### Adjusting the biaxial strain in the (0001) plane to reach a target minimum direct gap in MgZnSiGeO6 (R3)

I looked for the biaxial strain in the (0001) plane at which MgZnSiGeO6 (R3) has a minimum direct gap of 4.354 eV, allowing 0.040 eV either way, using r2SCAN in the unnamed code. The calculations used crystal structures that had previously been relaxed with PBE. Only the settings -3, -1.5, 0, +1.5 and +3 % can be run, and no values in between.

A first run at 0 % gave a value of 4.143 eV. Since the value was too low and the direction was not yet known, I made a second run at -1.5 %, obtaining 4.352 eV. As this is within the tolerance, no further runs were needed. The search took two runs in total.